Goal of this workflow: a minimum direct gap of 0.415 eV (within 0.040 eV) for Si3Ge (R3m), reached by adjusting the biaxial strain in the (0001) plane. Each run is a revPBE calculation in ABINIT. Before these calculations, the crystal structures had been relaxed with PBE. You can choose from 0, +1.5, +3 and +4.5 %. Other settings cannot be run.

At 0 %, the first calculation comes out at 1.078 eV. With the first run at the end of the range already too high, every remaining candidate lies on one side. The workflow picks +1.5 % and obtains 0.756 eV. Drawing a straight line through the last two points puts the target near +3.1 %. We run at +3 %, the closest setting we can use, and get 0.438 eV. Since the value is within the tolerance, the workflow stops at this point.